**Tuning the band gap of TiMnO3 (R3c) through the pressure**

To find the pressure that brings the band gap of TiMnO3 (R3c) to 2.04 eV within 0.01 eV, a series of LDA+U calculations was run in SIESTA. The crystal structures had previously been relaxed with r2SCAN. Calculations are, however, available only at 0, 2.5, 5, 7.5 and 10 GPa, so the answer must be drawn from these settings alone.

We begin at 2.5 GPa, which gives 2.13 eV. As the value is above the target and the direction is not yet known, a second point is taken at 0 GPa, giving 2.18 eV. On a linear estimate, the target should be met at approximately 7.0 GPa. The closest setting on offer is 7.5 GPa, and there the result is 2.07 eV. Taking the last two results to lie on a straight line gives an estimate of about 9.5 GPa, and the run is made at the nearest available setting, 10 GPa. It gives 2.04 eV. This agrees with the target of 2.04 eV to within the tolerance, and the search ends after four runs.